**Looking through crystals of space group Immm for the formation energy we are after**

Take 10 crystals of space group Immm. We look for a formation energy of −2.8539 eV/atom, with a tolerance of 0.1000 eV/atom. We calculate one crystal after another with PBEsol in Quantum ESPRESSO.

The table below lists the mean nearest-neighbour distance for each candidate. These values come from earlier calculations.

| candidate | mean nearest-neighbour distance (Å) |
|---|---|
| Ca2Mg2CdO5 | 2.20 |
| Ir3WO8 | 1.96 |
| ZrHf4N5 | 2.24 |
| HfSi3O8 | 1.81 |
| Co2Pd | 2.49 |
| Ir3RuO8 | 1.95 |
| TaNb2N3 | 2.17 |
| Cu2Pt | 2.58 |
| SrS2 | 2.42 |
| SiSn3O8 | 1.90 |

Among crystals of space group Immm, earlier results link the two properties. A larger mean nearest-neighbour distance mostly comes with a higher formation energy. That guides the next choice. The first candidate is Cu2Pt. Its formation energy comes out at −0.1133 eV/atom. Too high. We move to HfSi3O8, whose mean nearest-neighbour distance is smaller at 1.81 Å. That gives −2.8456 eV/atom. That result falls inside the tolerance. The search ends here with this crystal, after two runs.